Which of 11 crystals of space group P6_3/mmc has a maximum zone-centre phonon frequency without LO shift of 430 cm⁻¹, within 10 cm⁻¹, is settled here by calculating the candidates one after another with vdW-DF-C09 in SIESTA.

Earlier calculations give the volume per atom of each candidate, as listed below.

| candidate | volume per atom (Å³) |
|---|---|
| MoS2 | 17.306 |
| GaS | 21.559 |
| SrAuAs | 24.393 |
| WTe2 | 25.128 |
| SrInSn | 30.619 |
| WS2 | 17.441 |
| LaGaAu | 22.874 |
| TaSe2 | 21.835 |
| SrGaSn | 27.817 |
| Li3Bi | 21.255 |
| WSe2 | 20.327 |

Earlier results for crystals of space group P6_3/mmc show that those with a larger volume per atom mostly have a lower maximum zone-centre phonon frequency without LO shift. This guides the choice among the candidates.

1. Starting with TaSe2, the calculation gives 263 cm⁻¹.
2. Too low a result points to a smaller volume per atom, and MoS2, at 17.306 Å³, is calculated next, yielding 468 cm⁻¹.
3. From a straight line through the last two points, a volume per atom of about 18.146 Å³ should meet the target. The nearest candidate left is WS2, at 17.441 Å³, giving 436 cm⁻¹.

This crystal is therefore the one that was sought.